This search goes through 11 crystals of space group Cmcm one at a time, calculating the minimum direct gap with HSE06 in the unnamed plane-wave code, until one reaches 1.98 eV within 0.30 eV. The volume per atom of each candidate is known from earlier calculations:

```
candidate  volume per atom (Å³)
MgSiO3                      8.1
InCl                       31.2
InBr                       33.9
NaBF4                      12.3
LiBF4                      11.2
SrNiO2                     13.9
Ba2SrO3                    19.2
YBiSeO2                    17.9
CaNiO2                     12.5
BaNiO2                     15.7
SrO2                       17.4
```

Earlier results for crystals of space group Cmcm show that those with a larger volume per atom mostly have a smaller minimum direct gap, which guides the choice here.

A first run on NaBF4 returns a minimum direct gap of 10.48 eV. Too high. Moving to a larger volume per atom, we try InBr (33.9 Å³), which gives 2.04 eV. That is the one. Two runs in all.